### Setting the band gap of CsBH4 (F-43m) by varying the pressure

Calculations with PBEsol in the unnamed code are used to find a pressure for CsBH4 (F-43m). At that setting, the band gap should equal 4.56 eV within 0.05 eV. Runs are possible at -1, 0, 0.3, 0.7, 1.5, 3, 5, 7.5 and 10 GPa, and at no other setting.

The first run, at 0 GPa, gives 5.46 eV.

The result lies too high. A single run cannot tell us the direction. A second run at 0.7 GPa gives 5.37 eV.

A linear estimate from the last two results points to about 7.00 GPa. We take the closest setting, 7.5 GPa, and obtain 4.75 eV.

On a linear estimate, the target lies at about 9.58 GPa. The nearest setting we can use is 10 GPa. There the value is 4.57 eV.

That value falls within the tolerance, and the search stops here.